Finding the biaxial strain in the (001) plane that gives Sr2TaRuO6 (P4/mmm) a chosen density

At what biaxial strain in the (001) plane does the density of Sr2TaRuO6 (P4/mmm) come to 6.829 g/cm³, give or take 0.010 g/cm³? This search answers the question with SevenNet-0 calculations run in SevenNet 0.13.0. Runs are available at -0.8, 0, +0.8 and +1.6 % and at no other settings.

The first run, at 0 %, gives 6.977 g/cm³. The value obtained so far is too high. Since stretching a crystal usually lowers its density, the next run uses +1.6 %, which gives 6.833 g/cm³. That is within the tolerance, and the search stops here, after two runs in total.